Screening crystals of space group I4/m for a prescribed band gap

The aim is to find, among 9 crystals of space group I4/m, a crystal whose band gap equals 4.2 eV to within 0.1 eV. Candidates are evaluated successively by HSE06 calculations with VASP 6.6.1.

The volume per atom of each candidate, known from earlier calculations, is listed below.

| candidate | volume per atom (Å³) |
|---|---|
| Mg5TeSe4 | 21.5 |
| In2TeS4 | 27.4 |
| Sr2HfTiO6 | 12.7 |
| In6TeSe2S12 | 25.9 |
| In2SeS4 | 25.2 |
| Sr2ZrHfO6 | 13.7 |
| In6Te2SeS12 | 26.5 |
| Mg5TeS4 | 19.2 |
| Ca5TeSe4 | 27.5 |

Within crystals of space group I4/m, a larger volume per atom has mostly been found together with a smaller band gap in previous results, and this observation informs which candidate is examined next.

The initial candidate, In6Te2SeS12, returns a band gap of 2.4 eV. The value lies below the target. The next candidate, Mg5TeS4, has a smaller volume per atom of 19.2 Å³ and gives 3.0 eV. This result is too low, so a crystal with a smaller volume per atom is chosen next: Sr2HfTiO6, with a volume per atom of 12.7 Å³. It gives 4.3 eV. Its result meets the target of 4.2 eV, so this is the crystal that was looked for.